## Which of the crystals of space group C2/m reaches a wanted volume per atom

I look among 12 crystals of space group C2/m for one with a volume per atom of 14.96 Å³ within 0.70 Å³, calculating each candidate in turn with PET-OMat-S in UPET. For all candidates, the mean atomic mass is known in advance:

```
candidate,mean atomic mass (u)
V3S4,40.2
CoCu4,62.6
Ta6CN2,125.1
InSn,116.8
Au4Pd,178.9
Al5Cu4Au,58.6
Pb6Te3Se2S,151.3
ZrTi2MoC4,41.4
Sc2AlGaN4,30.3
Nb3Al8,45.0
Zr4CN3,52.4
Sc4AlInN6,33.8
```

Among crystals of space group C2/m, those with a higher mean atomic mass have mostly shown a larger volume per atom in earlier results. I relied on this when selecting candidates. The first candidate is Pb6Te3Se2S, with a volume per atom of 32.13 Å³. Since the value is above the target, I choose Sc2AlGaN4, whose mean atomic mass is lower at 30.3 u. Its result is 10.32 Å³. The last two results, joined by a straight line, suggest a mean atomic mass of about 56.0 u. I take Al5Cu4Au (58.6 u) as the nearest candidate left and get 14.74 Å³. It matches the target of 14.96 Å³, so the search ends with this crystal.